## Selecting from crystals that contain oxygen by Young's modulus

Which of 11 crystals that contain oxygen has a Young's modulus of 270 GPa, within 6 GPa? The Young's modulus is calculated for one candidate at a time with PBEsol+U in VASP.

Previous calculations give the following mean nearest-neighbour distances for the candidates.

```
candidate          structure  mean nearest-neighbour distance (Å)
CrPbO3      cubic perovskite                                2.084
NiO                rock salt                                2.060
MgO                rock salt                                2.105
GeSnO4                  Cmmm                                1.939
HfPbO3      cubic perovskite                                2.220
SiGeO4                  Cmmm                                1.811
Ba2ZnTeO6              Fm-3m                                2.148
PbTiO3      cubic perovskite                                2.137
Sr2ZnTeO6              Fm-3m                                2.105
BaSrZnTeO6             F-43m                                2.128
TiSiO4                 I-4m2                                1.805
```

In earlier results for crystals that contain oxygen, the mean nearest-neighbour distance and the Young's modulus mostly move in opposite directions, so that a larger mean nearest-neighbour distance tends to accompany a lower Young's modulus. This informs the choice of candidate.

Sr2ZnTeO6 is calculated first. Its Young's modulus is 192 GPa. The last value being too low, GeSnO4 follows, with a smaller mean nearest-neighbour distance of 1.939 Å. It returns 271 GPa. This is the crystal that was sought, and the search ends here.